Which of these 8 crystals of space group R32 has a minimum direct gap of 1.1 eV? We accept anything within 0.1 eV and check candidates one by one with LAK calculations in VASP 6.6.1. These calculations use structures that were relaxed with a different method, PBE. We don't have to calculate the mean atomic mass. It is already known for all candidates:

```
candidate  mean atomic mass (u)
NaLiTa2O6                  48.8
SrLa2SnO6                  58.0
LaScAl2O6                  33.4
Al5BN6                     19.1
SrSnBi2O6                  72.0
BaZrAl2O6                  37.9
RbLiTa2O6                  55.0
KLiTa2O6                   50.4
```

To choose the next candidate, we lean on earlier results for crystals of space group R32, which show that those with a higher mean atomic mass mostly have a smaller minimum direct gap.

We begin with SrLa2SnO6. The calculation gives 2.1 eV. The result exceeds the target, so a higher mean atomic mass is needed. SrSnBi2O6 has 72.0 u and gives 1.1 eV. So this crystal is the one we wanted, and we are done.